Let us find, among 12 point defects in crystals that contain magnesium, one whose gap between filled and empty levels is 1.131 eV within 0.100 eV. We calculate the candidates one by one with HSE06 in the unnamed plane-wave code.

The table below lists the distance to the site's neighbours of each candidate, known from earlier calculations.

| candidate | crystal structure | defect | mean distance to neighbours (Å) |
|---|---|---|---|
| Mg2CdSe3 | Cc | 16.7% As | 2.6454 |
| MgCu2GeTe4 | I-42m | Cd-doped, cell of 32 atoms | 2.8114 |
| MgO | rock salt | V-doped, cell of 54 atoms | 2.1371 |
| MgCu2SiSe4 | Pmn2_1 | Cl-doped, cell of 32 atoms | 2.6001 |
| MgPb5Se4S2 | C2/m | In-doped, cell of 48 atoms | 3.0135 |
| MgTe | R3m | S-doped, cell of 24 atoms | 2.5240 |
| Mg2GeO4 | spinel | Se-doped, cell of 56 atoms | 2.1815 |
| MgSiN2 | Pna2_1 | Na-doped, cell of 32 atoms | 2.2997 |
| Mg2GaCuSe4 | I-42m | S-doped, cell of 40 atoms | 2.3996 |
| MgPSe3 | – | S-doped, sheet, cell of 40 atoms | 2.0361 |
| MgMoO4 | C2/m | Se-doped, cell of 48 atoms | 2.2882 |
| MgVO3 | Cmcm | N-doped, cell of 40 atoms | 1.5663 |

Earlier results for point defects in crystals that contain magnesium show that those with a larger distance to the site's neighbours mostly have a smaller gap between filled and empty levels. We use this to guide the choice.

1. The first candidate is In-doped MgPb5Se4S2. Its gap between filled and empty levels comes out as 0.000 eV.
2. Being below the target, the result points to a smaller distance to the site's neighbours. For Mg2CdSe3 with 16.7% As (distance to the site's neighbours 2.6454 Å), the calculation gave 0.867 eV.
3. A linear estimate from the last two results suggests a distance to the site's neighbours of roughly 2.5333 Å. We take S-doped MgTe, whose distance to the site's neighbours of 2.5240 Å is nearest, and get 3.068 eV.
4. From the last two results, a straight line points to a distance to the site's neighbours of about 2.6308 Å. Among those left, Cl-doped MgCu2SiSe4 is closest with 2.6001 Å. The calculation gives 1.182 eV.

So this crystal is the one we were looking for.